Finding the strain along [111] under uniaxial stress that gives CdTe (zinc blende) the wanted volume per atom

This page tracks a search: what strain along [111] under uniaxial stress brings the volume per atom of CdTe (zinc blende) to 34.175 Å³, to within 0.040 Å³? The calculations use Stillinger-Weber in LAMMPS 22 Jul 2025. Only -4.5, -3, -1.5 and 0 % are available as settings for the runs.

Our first run uses 0 % and returns 34.430 Å³.

With the value too high, we turn to -3 %, because stretching a crystal usually gives it more volume. This run gives 33.903 Å³.

A straight line through the last two points meets the target at roughly -1.5 %. At -1.5 %, the nearest setting, we get 34.166 Å³.

That is close enough to the target of 34.175 Å³, and the search ends.